For MoB (Cmcm), the question is which biaxial strain in the (100) plane gives a Fermi velocity of 7.0 ×10⁵ m/s within 0.1 ×10⁵ m/s. It is answered with HSEsol calculations, run in the unnamed code. For this question the available settings are 0, +1.2, +2.4 and +3.6 %. No other values can be computed.

The result of the first run, at 0 %, is 7.6 ×10⁵ m/s. The first run used a setting at one end of the available range, and its result was too high. Only settings on one side of it remain, so the next run uses +2.4 %, which gives 7.3 ×10⁵ m/s. Moving on in the same direction, the next run at +3.6 % gives 7.0 ×10⁵ m/s. This meets the target of 7.0 ×10⁵ m/s within the tolerance, and no further runs are needed.